A search of single layers for a prescribed in-plane Young's modulus

The question considered here is which of 11 single layers has an in-plane Young's modulus of 36.00 N/m, within 3.00 N/m. The in-plane Young's modulus is calculated for one candidate at a time with PET-MAD-S 1.6 in UPET 0.3.1.

The mean nearest-neighbour distance of each candidate, known from earlier calculations, is listed in the table below.

\begin{tabular}{lr}
\hline
candidate & mean nearest-neighbour distance (Å) \\
\hline
CdI2 & 3.01 \\
InSe & 2.65 \\
NbTeSe & 2.67 \\
InTe & 2.82 \\
InS & 2.53 \\
Sc2GeTe4 & 2.85 \\
NaSbBr4 & 2.83 \\
Al5GaSe6 & 2.45 \\
WMoSe4 & 2.53 \\
Ga6Te2Se3S & 2.45 \\
GeSnTe4 & 2.87 \\
\hline
\end{tabular}

Earlier results for single layers show that those with a larger mean nearest-neighbour distance mostly have a lower in-plane Young's modulus. This guides the choice of candidates.

1. The search begins with Ga6Te2Se3S. Its in-plane Young's modulus is calculated to be 67.74 N/m.
2. A larger mean nearest-neighbour distance is called for, as the last value was too high. For NbTeSe, with a mean nearest-neighbour distance of 2.67 Å, the calculation gives 34.47 N/m.

The calculation for NbTeSe gives 34.47 N/m, which satisfies the target of 36.00 N/m. In all, two runs were made.